Out of 14 crystals that contain calcium, we want the one with a band gap of 1.872 eV, within 0.200 eV. Calculations use PBE+D3 in GPAW and treat one candidate at a time. Keep in mind that the geometries come from a PBEsol relaxation carried out beforehand.

As a guide we use the mean atomic mass, known for all candidates and listed below.

| candidate | structure | mean atomic mass (u) |
|---|---|---|
| Ca3Hg3As2P | P-62m | 100.3 |
| CaTe | rock salt | 83.8 |
| CaZnC2O6 | R-3 | 22.5 |
| Ca3AsCl3 | Pm-3m | 43.1 |
| CaCd2P2 | P-3m1 | 65.4 |
| CaHgAs | P-62m | 105.2 |
| CaMgO2 | R-3m | 24.1 |
| CaZn2P2 | P-3m1 | 46.6 |
| CaCdC2O6 | R-3 | 27.3 |
| Ca3PCl3 | Pm-3m | 36.8 |
| Ca2SbCl | P3m1 | 59.3 |
| CaMgC2O6 | R-3 | 18.4 |
| Ca4Sb2O | I4/mmm | 60.0 |
| CaMg2Bi2 | P-3m1 | 101.3 |

Previous results for crystals that contain calcium indicate that the band gap is mostly smaller when the mean atomic mass is higher. That helps us choose among the candidates.

We start with CaCdC2O6 and obtain 3.609 eV.

The value exceeds the target, so Ca4Sb2O, with a higher mean atomic mass of 60.0 u, comes next and gives 0.884 eV.

From the last two results, a linear estimate gives a mean atomic mass of about 48.1 u. Among the crystals not yet calculated, CaZn2P2 is closest with 46.6 u. Its result is 0.825 eV.

For CaZn2P2 the rule of thumb fails, since its result lies further from the target. Other factors besides the mean atomic mass matter, and the search continues. With the value too low, the next choice is Ca3PCl3, which has a lower mean atomic mass of 36.8 u and gives 1.770 eV.

That makes it the crystal we set out to find.